At which thickness of a hydrogen-capped film with (001) faces does Ge (diamond) attain an ionisation energy of 4.47 eV, within 0.04 eV? PBEsol calculations in GPAW address this. We considered exclusively the values 4.3, 10, 15.6 and 21.3 Å.

At 10 Å, the initial calculation yields 4.71 eV.
This is too high, and one run does not indicate the direction, so a second run at 4.3 Å follows. It gives 5.38 eV.
Going back the other way to 15.6 Å gives 4.49 eV.
This value is within the tolerance, and the search stops here after three runs.